Runs at different values of the pressure were performed with MEAM in LAMMPS in order to bring the maximum zone-centre phonon frequency without LO shift of TiAl (WC type) to 473.15 cm⁻¹, within 3.00 cm⁻¹. Runs can be carried out at 0, 4, 8 and 12 GPa and at no other settings.

The first calculation, at 0 GPa, gives 434.45 cm⁻¹.

Since the value at the extreme setting used first was too low, the search was continued on the only remaining side, with 4 GPa. A value of 455.56 cm⁻¹ was obtained.

Assuming a linear dependence between the last two points, the target would be reached at about 7.3 GPa. At 8 GPa, the nearest setting available, 475.05 cm⁻¹ is obtained.

This result meets the target within the tolerance. The search was accordingly concluded, three runs having been made in all.

The calculations discussed in this section are collected below, listed in the order in which they were made.

| pressure (GPa) | max. phonon at Γ, no LO shift (cm⁻¹) |
|---|---|
| 0 | 434.45 |
| 4 | 455.56 |
| 8 | 475.05 |